Which pressure gives MgGe2SnO4 (P4mm) the wanted density

The question was at which pressure the density of MgGe2SnO4 (P4mm) reached 4.6 g/cm³, within 0.1 g/cm³. We answered it with rVV10 calculations in VASP. We could run the calculations at 0, 1.5, 3 and 6 GPa and at no other settings.

First we tried 6 GPa. That gave 5.2 g/cm³.

The current value was too high. The next step followed from the fact that pressure raises the density. We chose 1.5 GPa. It gave 4.8 g/cm³.

Fitting a straight line to the last two points gave about -0.8 GPa. At 0 GPa, the nearest available setting, the value was 4.5 g/cm³.

That fell within the tolerance. No further run was needed.